# Searching crystals that contain potassium for a wanted maximum zone-centre phonon frequency without LO shift

Among 12 crystals that contain potassium, we look for a maximum zone-centre phonon frequency without LO shift of 894 cm⁻¹. A deviation of up to 30 cm⁻¹ is accepted. Candidates are calculated one by one with PBE, using the unnamed plane-wave code.

We already know the mean nearest-neighbour distance of every candidate from earlier calculations. Here they are.

| candidate | mean nearest-neighbour distance (Å) |
|---|---|
| KYAg8 (C2/m) | 2.88 |
| RbKCd2O3 (R-3m) | 2.43 |
| KHf2BiO6 (C2/m) | 2.10 |
| KIn9Co2 (P6/mmm) | 2.82 |
| KPd2As2 (P4/mmm) | 2.74 |
| KTi2AlO6 (P4/mmm) | 2.05 |
| KF (rock salt) | 2.71 |
| K3PSe2S2 (Fmm2) | 2.53 |
| KHf2TiO6 (Fm-3m) | 2.22 |
| RbKCl2 (P4/mmm) | 3.28 |
| KLaTi2O6 (Fm-3m) | 2.13 |
| KSbSe2 (P2/c) | 2.77 |

In crystals that contain potassium, mean nearest-neighbour distance and maximum zone-centre phonon frequency without LO shift mostly move in opposite directions: a larger mean nearest-neighbour distance goes with a lower maximum zone-centre phonon frequency without LO shift. Earlier results show this, and we use it here.

First candidate: KYAg8. Result: 167 cm⁻¹.

This is too low. So the next crystal should have a smaller mean nearest-neighbour distance. We take KTi2AlO6, with mean nearest-neighbour distance 2.05 Å. It gives 902 cm⁻¹.

This is the crystal we wanted. It took two runs.